This search asks which strain along [001] under uniaxial stress gives MgO2 (Pa-3) a transverse strain of -0.47 %, with a tolerance of 0.06 %. The answer comes from a series of calculations with r2SCAN in the unnamed code. Only -3, -1.5, +1.5 and +3 % are available as settings for the runs, and any answer must be chosen from among them.

At +3 %, the starting point of the search, the result is -0.65 %.

With a value that is too low, we can use what physics tells us to pick the next setting. In this case a crystal that is stretched in one direction usually shrinks across it, which points toward +1.5 %, and that setting gives -0.33 %. No setting hits the target -0.47 % within the tolerance. It lies between the results for +1.5 % and +3 %, two neighbouring settings, and +1.5 % is the nearer of them, with -0.33 %. A straight line between those two results would meet the target at about +2.2 %.